Calculations with the unnamed code, using PBE, are employed to determine the biaxial strain in the (0001) plane at which the density of TaNb3C3 (R3m) equals 9.34 g/cm³ to within 0.01 g/cm³. Calculations are, however, available only at 0, +0.5, +1 and +1.5 %, so the answer must be drawn from these settings alone.

Starting at 0 %, one obtains 9.41 g/cm³. +0.5 % is the setting taken next. The reasoning is straightforward: the value is at present too high, and stretching a crystal usually lowers its density. At +0.5 % the calculation gives 9.34 g/cm³. This falls within the tolerance, and the search concludes after two runs.